The aim is to find, among 10 crystals of space group C2, one with an effective electron mass of 0.68 mₑ, within 0.03 mₑ. Candidates are calculated one at a time with r2SCAN in VASP.

The table below lists the band gap of each candidate, taken from earlier calculations.

| candidate | band gap (eV) |
|---|---|
| Si2GeO6 | 5.43 |
| AlGa3In2Sb2As4 | 0.30 |
| In7As2P5 | 0.75 |
| MgZn3C4N8 | 3.95 |
| AlIn3Cu2Au2Te8 | 0.31 |
| Cu2GePbSe2S2 | 1.06 |
| ZrGeSn2Se4S4 | 1.72 |
| Hf3Si3N8 | 2.23 |
| AlGa3Ag4Te8 | 0.88 |
| Al3InCu2Au2Te8 | 0.90 |

For crystals of space group C2, earlier results indicate that the effective electron mass is mostly larger where the band gap is larger, which informs the choice of candidate.

The search begins with AlIn3Cu2Au2Te8, which gives 0.04 mₑ. Hf3Si3N8 follows, as its band gap of 2.23 eV is larger and the last result was too low. The result is 0.69 mₑ. The search is complete, since this crystal's result is within the tolerance.